The share of Zr replaced by Hf at which the lattice parameter c of ZrPb2 (P2_1/m) reaches 8.1060 Å, within 0.0060 Å, was sought by calculations at the PBEsol level with GPAW. No runs can be carried out except at 0, 25, 50, 75 and 100 %.

Initially, 50 % was used, and 8.1572 Å was obtained. The first value lies above the target. To establish which way to proceed, a second run was carried out at 25 %. The result was 8.2009 Å. The last two results, joined by a straight line, place the target at about 79 %. At 75 %, the nearest setting available, 8.1234 Å was obtained. The direction of the last step was correct, but a larger change was required. At 100 %, 8.0928 Å was obtained. No setting is found that meets the tolerance. The results for the neighbouring settings 75 % and 100 % enclose the target of 8.1060 Å without reaching it closely enough. The best result, 8.0928 Å, is recorded for 100 %. Linear interpolation gives about 89 % as the point where the target would be met.

In the table below, each run described above is given in the order of execution.

<table>
<tr><th>share replaced (%)</th><th>c (Å)</th></tr>
<tr><td>50</td><td>8.1572</td></tr>
<tr><td>25</td><td>8.2009</td></tr>
<tr><td>75</td><td>8.1234</td></tr>
<tr><td>100</td><td>8.0928</td></tr>
</table>